Which of 17 films with (10-10) faces that contain tellurium has an ionisation energy of 5.853 eV, within 0.040 eV? The ionisation energy is calculated for one candidate at a time. The calculations use PBEsol in Quantum ESPRESSO.

The band gap of every candidate is known from earlier calculations. Here they are.

| candidate | crystal structure | film | band gap (eV) |
|---|---|---|---|
| Pb6Te5Se(10-10) | P-3m1 | 11.7 Å | 0.44 |
| ZnTe(10-10) | P6_422 | 6.2 Å | 0.93 |
| Pb3Te2Se(10-10) | P-3m1 | 11.6 Å | 0.38 |
| HgTe(10-10) | wurtzite | 12.0 Å | 0.35 |
| Cd4TeSe3(10-10) | – | 15 Å, Te at the surface | 0.57 |
| MgZnCdTe3(10-10) | P6_3mc | 3.9 Å | 2.02 |
| MgTe(10-10) | wurtzite | 11.9 Å | 2.45 |
| PtTe2(10-10) | CdI2 type | 3.5 Å | 0.39 |
| CdTe(10-10) | wurtzite | 4.0 Å | 1.75 |
| Cd3TeSe2(10-10) | P6_3mc | 11.4 Å | 0.86 |
| Cd3Te2Se(10-10) | – | 12 Å, Se at the surface | 1.12 |
| Zn3Te2Se(10-10) | – | 11 Å, Se at the surface | 1.52 |
| Zn3Te2S(10-10) | – | 11 Å, S at the surface | 1.36 |
| Zn4TeSe3(10-10) | – | 14 Å, Te at the surface | 0.99 |
| SbTe(10-10) | P-3m1 | 5.0 Å | 0.26 |
| NaLaTe2(10-10) | R-3m | 5.3 Å | 0.55 |
| Cd3Te2S(10-10) | – | 12 Å, S at the surface | 1.00 |

For films with (10-10) faces that contain tellurium, earlier results link two properties. When the band gap is larger, the ionisation energy is mostly higher. The search follows this trend. SbTe(10-10) is calculated first. The result is 4.596 eV. This lies below the target. A larger band gap should help. MgZnCdTe3(10-10) is taken next, with a band gap of 2.02 eV. The result is 5.396 eV. The result is below the target. A crystal with a larger band gap is needed. MgTe(10-10) has a band gap of 2.45 eV, and it gives 5.876 eV. The result for MgTe(10-10) is 5.876 eV. That is within the tolerance. The search ends after three runs.